Goal: a band gap of 1.0 eV (tolerance 0.1 eV) among 9 crystals that contain aluminium. Method: PBEsol in CP2K, one candidate per run. The crystal structures were relaxed beforehand with r2SCAN.

I list the candidates with their mean atomic mass, which was available before the search.

| candidate | structure | mean atomic mass (u) |
|---|---|---|
| TiNb3Al2Rh6 | P-3m1 | 83 |
| Al2In3As5 | R3m | 77 |
| AlCuSeS | I2_12_12_1 | 50 |
| Hf2AlN | P6_3/mmc | 99 |
| Al2In3N5 | R3m | 47 |
| Zr10AlGaSn6 | P-31m | 96 |
| Al2In3P5 | R3m | 55 |
| Al3NiPtRh | P4mm | 73 |
| LaScAl2O6 | P-3m1 | 33 |

Earlier results for crystals that contain aluminium show that those with a higher mean atomic mass mostly have a smaller band gap. I use this to guide the choice.

My first calculation was for Hf2AlN. It gave 0.0 eV. The result is below the target. Next came Al2In3As5, with a lower mean atomic mass of 77 u, which gave 0.1 eV. Since the value falls short of the target, I took Al2In3P5, whose mean atomic mass is lower at 55 u. The result was 1.1 eV. This crystal is the one I was looking for.